The aim is to identify which of 12 crystals that contain germanium has a band gap of 2.5 eV, to within 0.1 eV. The band gap is calculated with RPBE in PySCF, one candidate at a time. The calculations were performed on crystal structures that had first been relaxed with PBEsol.

The following table lists the known mean atomic mass of each candidate.

| candidate | structure | mean atomic mass (u) |
|---|---|---|
| Si3Ge5 | Pm | 56 |
| GeO2 | P6_322 | 35 |
| SiGe5N8 | Pm | 36 |
| TiGeO3 | cubic perovskite | 34 |
| Si5Ge | C2/m | 36 |
| Pd2Ge | P-62m | 95 |
| SiGe2Sn | P3m1 | 73 |
| LaIr3SiGe | P6_3/mmc | 136 |
| Si2GeN4 | Cc | 26 |
| Ag4SiGePb2S8 | C2 | 75 |
| SiGe | Pmma | 50 |
| HfCo2Ge | P4/mmm | 92 |

Among crystals that contain germanium, a higher mean atomic mass has generally been found to accompany a smaller band gap in earlier results. The selection of candidates is guided accordingly.

As the first candidate, Ag4SiGePb2S8 is calculated, yielding a band gap of 0.0 eV. To raise the result, a candidate with a lower mean atomic mass is selected, namely Si2GeN4 (26 u). It yields 3.6 eV. The result is above the target, which points to a crystal with a higher mean atomic mass. For SiGe, with a mean atomic mass of 50 u, the value obtained is 0.5 eV. A linear estimate from the last two results puts the target near a mean atomic mass of 35 u. The closest remaining candidate is GeO2 (35 u), which yields 3.3 eV. This value is too high, so a crystal with a higher mean atomic mass is considered next: SiGe5N8, whose mean atomic mass is 36 u. It gives 2.5 eV. The result matches the target of 2.5 eV within the tolerance, so this crystal is identified as the one sought.